Question: at which biaxial strain in the (001) plane does the minimum direct gap of V3In3N8 (Pm) reach 1.220 eV, within 0.010 eV? Calculations with PBE in VASP are used to answer it. For this search, runs are limited to 0, +1.2, +2.4 and +3.6 %.

The first run, at +1.2 %, gives 1.310 eV. This is above the target. One run does not show which direction lowers the value, so a second run is made at +2.4 %. It gives 1.220 eV. This meets the target of 1.220 eV within the tolerance, and the search is complete after two runs.